My aim was to find the biaxial strain in the (0001) plane for which the density of Lu2Ni12P7 (P-6) comes to 8.174 g/cm³ with an accuracy of 0.020 g/cm³. I did this with PBEsol in VASP. Only 0, +1.5, +3 and +4.5 % could be used as settings in my runs.

At +3 %, where I began, the value came out as 8.282 g/cm³. Because stretching a crystal usually lowers its density, and my value was too high, I tried +4.5 % next and obtained 8.186 g/cm³. That is close enough to the target of 8.174 g/cm³, and the search ended after two runs.